## Finding the strain along [010] under uniaxial stress at which B2PN (Cm) reaches a target uniaxial stress

At which strain along [010] under uniaxial stress does the uniaxial stress of B2PN (Cm) reach 7.06 GPa, within 0.80 GPa? We answer this with LDA calculations in SIESTA. In this exercise, calculations are limited to -1.5, -0.75, +0.75 and +1.5 %.

Starting at -1.5 %, we obtain -7.78 GPa. We move to -0.75 %, since the value so far is too low and more stretching needs more tensile stress. This run gives -3.61 GPa. From a straight line through the last two points, the target should lie near +1.17 %. The closest setting we can use is +1.5 %, and there the result is 7.46 GPa. The result is within the tolerance, and the search is finished after three runs.